The question is which of 13 films that contain gallium has a minimum direct gap of 1.709 eV, within 0.070 eV. The minimum direct gap is calculated one candidate at a time with PBEsol in the unnamed plane-wave code. For each candidate, the mean nearest-neighbour distance is already available from earlier calculations. These values are collected in the following table.

| candidate | crystal structure | film | mean nearest-neighbour distance (Å) |
|---|---|---|---|
| GaCdSbSe(11-20) | R3m | 10.8 Å | 2.53 |
| Ga5InP6(010) | Cm | 5.8 Å | 2.35 |
| GaAlN2(11-20) | R3m | 9.4 Å | 1.86 |
| GaInAs2(11-20) | R3m | 6.2 Å | 2.49 |
| Ga4SbAsP2(010) | Cm | 4.0 Å | 2.35 |
| GaN(110) | – | 10 Å, Ga at the surface | 1.90 |
| Al2Ga3As5(11-20) | R3m | 6.0 Å | 2.44 |
| GaBiTeO6(11-20) | P312 | 7.8 Å | 1.93 |
| Sc2Al3GaN6(10-10) | – | 9 Å, Sc at the surface | 1.92 |
| Ga5Sb3As2(100) | Imm2 | 4.2 Å | 2.49 |
| ScGa3C3(11-20) | P-6m2 | 8.6 Å | 2.00 |
| Ga3AlAs4(11-20) | R3m | 8.0 Å | 2.43 |
| AlGa3InP5(11-20) | R3m | 3.9 Å | 2.31 |

Earlier results indicate a rule for films that contain gallium. Those with a larger mean nearest-neighbour distance mostly show a smaller minimum direct gap. The search relies on this rule. Candidate one is GaAlN2(11-20). Its calculated minimum direct gap is 2.154 eV. The result exceeds the target. So we choose ScGa3C3(11-20), whose mean nearest-neighbour distance is larger at 2.00 Å. Its result is 0.369 eV. The target is estimated at a mean nearest-neighbour distance of about 1.89 Å by a straight line through the last two points, and GaN(110), with 1.90 Å, is the closest remaining choice. It gives 1.657 eV. The tolerance is met by this crystal. The search took three runs in total.